Finding a crystal with a given substitution energy among gold-doped crystals

The question is which of 11 gold-doped crystals has a substitution energy of -0.9 eV within 0.1 eV. To answer it, we calculate the substitution energy with LDA in VASP, taking the candidates one by one.

The table below gives the change in volume per atom of every candidate, taken from earlier calculations.

<table>
<tr><th>candidate</th><th>crystal structure</th><th>defect</th><th>change in volume (%)</th></tr>
<tr><td>Al6CuIrMo</td><td>I4mm</td><td>Au-doped, cell of 36 atoms</td><td>1.2</td></tr>
<tr><td>Al2Cu</td><td>I4/mcm</td><td>Au-doped, cell of 24 atoms</td><td>2.6</td></tr>
<tr><td>Ti2Ag</td><td>I4/mmm</td><td>Au-doped, cell of 27 atoms</td><td>0.0</td></tr>
<tr><td>Zn2GeSnO6</td><td>R3</td><td>Au-doped, cell of 40 atoms</td><td>2.3</td></tr>
<tr><td>ZnSnP2</td><td>I-42d</td><td>Au-doped, cell of 32 atoms</td><td>0.4</td></tr>
<tr><td>Hg2TeS</td><td>R3m</td><td>Au-doped, cell of 28 atoms</td><td>-1.9</td></tr>
<tr><td>Al2CoCu</td><td>Cmmm</td><td>Au-doped, cell of 36 atoms</td><td>1.7</td></tr>
<tr><td>NiSi2</td><td>fluorite</td><td>Au-doped, cell of 24 atoms</td><td>4.8</td></tr>
<tr><td>LiAg7</td><td>Fm-3m</td><td>Au-doped, cell of 32 atoms</td><td>0.2</td></tr>
<tr><td>PtSn2</td><td>fluorite</td><td>Au-doped, cell of 24 atoms</td><td>1.3</td></tr>
<tr><td>TiNbCo4</td><td>F-43m</td><td>Au-doped, cell of 24 atoms</td><td>3.1</td></tr>
</table>

Since earlier results for gold-doped crystals mostly pair a larger change in volume per atom with a higher substitution energy, we can use the change in volume per atom to steer the search among these candidates. The search opens with Au-doped NiSi2, whose calculated substitution energy is 2.5 eV. Since the result is too high, Au-doped PtSn2 comes next. Its change in volume per atom of 1.3 % is smaller. The calculation gives 1.1 eV. This is too high, so a crystal with a smaller change in volume per atom is chosen next: Au-doped Ti2Ag, with a change in volume per atom of 0.0 %. It gives -0.9 eV. With this result inside the tolerance, we have found the crystal we were looking for.